## Finding the biaxial strain in the (001) plane that gives TaAgO3 (cubic perovskite) a wanted volume per atom

Using r2SCAN in VASP 6.6.1, the volume per atom of TaAgO3 (cubic perovskite) is calculated at several values of the biaxial strain in the (001) plane until it comes to 11.89 Å³, within 0.03 Å³. Only the following settings can be run: -3, -2, -1 and 0 %.

We start at 0 % and obtain 12.44 Å³. Current value: too high. Because stretching a crystal usually gives it more volume, the search moves toward -2 %. Result: 12.07 Å³.

A straight line through the last two runs reaches the target at about -3.0 %. The nearest available setting is -3 %, which gives 11.89 Å³. This is within the tolerance, so the search stops here.

The table below lists all runs described above, in the order in which they were made.

```
strain (%)  volume per atom (Å³)
0                          12.44
-2                         12.07
-3                         11.89
```